Using PET-OMat-S in UPET 0.3.1, we vary the biaxial strain in the (010) plane for Hf2Ti3B2C3 (Cm) until its mean nearest-neighbour distance comes to 2.224 Å, within 0.002 Å. Keep in mind that runs can be done only at -1, -0.5, 0, +0.5 and +1 %.

We start at -0.5 % and obtain 2.198 Å. The value so far is too low. Since stretching a crystal usually moves its atoms apart, the next run uses +0.5 %, which gives 2.217 Å. A straight line through the two latest results hits the target at about +0.87 %. The closest setting is +1 %, with a result of 2.224 Å. That is within the tolerance, which ends the search after three runs.